Which of 10 crystals of space group I4/mmm that contain cadmium has an elastic constant C33 of 146.1 GPa, within 6.0 GPa? We calculate the elastic constant C33 with PET-MAD-S 1.6 in UPET, one candidate at a time. Earlier calculations give the mean nearest-neighbour distance of each candidate:

| candidate | mean nearest-neighbour distance (Å) |
|---|---|
| Cd | 2.868 |
| Rb2CdI2Cl2 | 2.978 |
| Cd2PbF6 | 2.376 |
| Cd4PbS5 | 2.689 |
| Rb2CdI4 | 3.158 |
| Cd2SnTe3 | 3.043 |
| ZnCd2N2 | 2.059 |
| ZnCd2Br4F2 | 2.325 |
| Zn2CdBr4F2 | 2.328 |
| Cd3Br4F2 | 2.422 |

In crystals of space group I4/mmm that contain cadmium, a larger mean nearest-neighbour distance usually comes with a lower elastic constant C33, according to earlier results. The search relies on this.

The search begins with Cd2SnTe3, whose elastic constant C33 is 83.7 GPa. The value is too low. Next comes Cd, with a smaller mean nearest-neighbour distance of 2.868 Å, and it gives 144.2 GPa. After two runs, Cd gives 144.2 GPa and meets the target of 146.1 GPa.